The question was at which share of Zn replaced by Cd the density of ZnCo2Si (P4/mmm) would reach 8.226 g/cm³, within 0.030 g/cm³. Calculations with HSE12 in the unnamed plane-wave code were used to answer it. Calculations could be performed at 0, 33.3, 66.7 and 100 %, and at these settings alone.

The value obtained in the first run, at 33.3 %, was 8.362 g/cm³. As the result lay above the target and the direction was not yet known, a second run was made at 66.7 %. This gave 8.567 g/cm³. A straight line through the two most recent runs met the target at roughly 11 %. Since 0 % was the nearest available setting, it was taken next. It gave 8.221 g/cm³. The result at 0 %, 8.221 g/cm³, was close enough to 8.226 g/cm³, and the search stopped there.

For reference, every run of this search is collected below in chronological order.

```
share replaced (%)	density (g/cm³)
33.3	8.362
66.7	8.567
0	8.221
```